I wanted the strain along [001] under uniaxial stress at which PdO2 (I4_1/amd) has a mean nearest-neighbour distance of 1.9853 Å, to within 0.0007 Å. To find it, I ran PBE in VASP. I have -1.5, -1, -0.5 and 0 % to choose from when setting up runs, and nothing in between.

First run: 0 %, result 1.9873 Å. The result so far is too high. Since stretching a crystal usually moves its atoms apart, I moved to -1 %, which gives 1.9802 Å.

Drawing a straight line through the last two results puts the target near -0.28 %. So next is -0.5 %, giving 1.9836 Å. I stopped here without a setting that works. The neighbours -0.5 % and 0 % give results on either side of 1.9853 Å, and neither falls within the tolerance. -0.5 % comes closest with 1.9836 Å. Interpolating linearly between them gives about -0.27 %.